Runs with PET-MAD-S 1.6 in UPET 0.3.1 were used to locate the biaxial strain in the (010) plane at which the volume per atom of Sc7InN8 (C2/m) equals 11.373 Å³ to within 0.020 Å³. The set of possible settings is fixed: -1, -0.5, 0, +0.5 and +1 %.

Starting at 0 %, the result is 11.454 Å³.

So far the value is too high. The next setting follows from the fact that stretching a crystal usually gives it more volume, which points to -1 %. Its result is 11.279 Å³.

A linear estimate from the last two points puts the target near -0.46 %. The closest setting that can be run is -0.5 %, and it gives 11.367 Å³.

That is within the tolerance, so the search stops here.